### Search over pressure for a target minimum optical phonon frequency of Na2MgC2O6 (R-3)

I wanted to find the pressure at which Na2MgC2O6 (R-3) had a minimum optical phonon frequency of 114 cm⁻¹, to within 2 cm⁻¹, and ran PBE calculations in the unnamed plane-wave code to find it. The set of settings open to calculation was 0, 2.5, 5 and 7.5 GPa, and nothing else.

The first run, at 0 GPa, gave 90 cm⁻¹. The result from the first run, made at an end setting, was too low. Because no setting existed past that end, the search could only continue in one direction, and 5 GPa gave 114 cm⁻¹. That was within the tolerance of the target, so the search stopped there.